Searching crystals of space group P3m1 for a target effective electron mass

Among 17 crystals of space group P3m1, the search looks for an effective electron mass of 0.363 mₑ, within 0.030 mₑ. Each candidate receives its own calculation with LDA in VASP 6.6.1. For each candidate, the minimum direct gap is already known from earlier calculations:

| candidate | minimum direct gap (eV) |
|---|---|
| CdPbSe2 | 1.5 |
| MgCdPI | 0.3 |
| SiSeS | 1.4 |
| Al6SbAs5 | 0.8 |
| HfSiC2 | 1.2 |
| CuI | 1.6 |
| Sn3Se2S4 | 1.0 |
| LuYO3 | 4.6 |
| MgZn2Se3 | 1.5 |
| CdPbTe2 | 1.3 |
| YGa5N6 | 1.8 |
| Al4Se3S | 2.1 |
| Al3As2P | 2.0 |
| CdPbTeSe | 1.0 |
| Al6As5P | 2.0 |
| CdPbS2 | 1.7 |
| Zn2TeSe | 0.4 |

Earlier results for crystals of space group P3m1 show that those with a larger minimum direct gap mostly have a larger effective electron mass. This guides the choice of candidates.

CdPbTe2 comes first and gives 0.288 mₑ. The result falls short of the target. The search moves to a larger minimum direct gap and takes CdPbS2 (1.7 eV), which gives 0.370 mₑ. This crystal is the one the search looks for, so the search stops here.